For V3Ge (Pm-3n), the shear strain between [110] and [001] that gives a density of states near the Fermi level of 1.392 states/eV per atom within 0.007 states/eV per atom is determined with rMS-RPBEl, using VASP 6.6.1. The crystal structures had been relaxed beforehand with r2SCAN. Calculations can be carried out at 0, +1.8, +3.6 and +5.4 % and at no other settings.

The first run, at +5.4 %, gives 1.324 states/eV per atom. +3.6 % was chosen next and gave 1.394 states/eV per atom. It was selected because the first run, made at an extreme setting, gave a value that was too low, which leaves only the settings on one side. The result is close enough to 1.392 states/eV per atom, so the search is ended. In total, two runs were made.